The pressure needed for a chosen mean nearest-neighbour distance in MgO (rock salt)

The question is at which pressure the mean nearest-neighbour distance of MgO (rock salt) reaches 2.081 Å, within 0.002 Å. We answer it with PBEsol calculations in Quantum ESPRESSO. Only 0, 3, 6 and 12 GPa are possible settings for a run here.

The first calculation is at 0 GPa, and it gives 2.105 Å.

So far the result is too high. The physics helps here: pressure usually brings the atoms closer together. Following that, we run 6 GPa and obtain 2.081 Å.

The result matches 2.081 Å within the tolerance, which ends the search after two runs.